Finding the strain along [110] under uniaxial stress at which SiO2 (rutile) reaches a set maximum zone-centre phonon frequency without LO shift

The task is to find the strain along [110] under uniaxial stress at which SiO2 (rutile) has a maximum zone-centre phonon frequency without LO shift of 959.62 cm⁻¹, within 3.00 cm⁻¹. The runs use PBEsol in VASP 6.6.1. At settings other than -3.6, -2.4, -1.2 and 0 %, no runs are possible.

Starting at -3.6 %, the result is 981.03 cm⁻¹.
Result of the first run: too high, at an extreme setting. That leaves the settings on one side only. Next: -2.4 %, which gives 959.00 cm⁻¹.
Here the result meets the target of 959.62 cm⁻¹ within the tolerance, and the search is finished.